This search looks for a crystal among 15 crystals of space group F-43m whose formation energy comes to −1.72 eV/atom, to within 0.08 eV/atom. Each is calculated in turn with PBE+U in VASP.

Earlier calculations supply volume per atom for all candidates, listed below.

| candidate | volume per atom (Å³) |
|---|---|
| MnNi5O8 | 10.34 |
| TiNi4GeO8 | 10.45 |
| Gd4MgCo | 27.24 |
| Eu3Tb5In2Pt2 | 29.20 |
| Cr4CdCoO8 | 11.46 |
| Eu4PdSn | 33.66 |
| NiAg4F7 | 18.29 |
| Tl4FeF7 | 25.00 |
| Gd4InCo | 26.80 |
| La5Gd3Ir2Pb2 | 30.41 |
| Eu4MgRh | 33.92 |
| Gd4InIr | 27.79 |
| Tl4NiF7 | 23.49 |
| Mn4CdFeO8 | 12.00 |
| Ni6BiPO12 | 10.74 |

For crystals of space group F-43m, a larger volume per atom has mostly gone with a higher formation energy in earlier results. That trend steers the selection.

First candidate: Eu3Tb5In2Pt2. Formation energy: −0.62 eV/atom. Result too high. Next candidate NiAg4F7, volume per atom 18.29 Å³, smaller than before. Result −1.46 eV/atom. This is too high, so a crystal with a smaller volume per atom comes next: Mn4CdFeO8, whose volume per atom is 12.00 Å³. It gives −1.82 eV/atom. Search closed without a match. From the results so far and the selection rule, the wanted crystal should have a volume per atom between 12.00 Å³ and 18.29 Å³, but none of the untried candidates falls in that range. Closest result: −1.82 eV/atom for Mn4CdFeO8.